Here we search among 12 films with (11-20) faces for an ionisation energy of 5.039 eV. A result within 0.050 eV counts as a match. We calculate the candidates one after another with optB88-vdW in VASP 6.6.1. The crystal structures used here were relaxed beforehand with a different method, PBE.

Earlier calculations give us the band gap of every candidate. These values are collected in the following table.

```
candidate	crystal structure	film	band gap (eV)
Ge3C(11-20)	P3m1	7.3 Å	0.2
GeSnSe2(11-20)	R3m	4.1 Å	1.1
BeGeAs2(11-20)	R3m	9.7 Å	0.2
Si5Ge(11-20)	P3m1	3.9 Å, H-capped	2.2
Al2In2SbP3(11-20)	–	8 Å, Sb at the surface	1.4
CaAl2Si2(11-20)	–	8 Å, Ca at the surface	0.4
BaHfBiSb(11-20)	R3m	4.4 Å	0.8
GeSnTeSe(11-20)	R3m	8.5 Å	0.8
SnPbSeS(11-20)	R3m	6.4 Å	0.5
SnPbTe3(11-20)	R3m	6.5 Å	0.3
SrCaAl4Si4(11-20)	–	8 Å, Sr at the surface	0.4
AlInP2(11-20)	–	8 Å, P at the surface	1.5
```

Earlier calculations on films with (11-20) faces show a trend that guides our choice: crystals of this kind with a larger band gap mostly have a higher ionisation energy.

1. The first candidate is AlInP2(11-20). Its ionisation energy comes out as 5.749 eV.
2. Since the value exceeds the target, the next candidate should have a smaller band gap. The calculation for BaHfBiSb(11-20), whose band gap is 0.8 eV, gives 4.209 eV.
3. A straight line through the last two results puts the target at a band gap of about 1.2 eV. Of the candidates left, GeSnSe2(11-20) comes nearest, with 1.1 eV, and it gives 5.055 eV.

That is within the tolerance, which means we have found the crystal we wanted.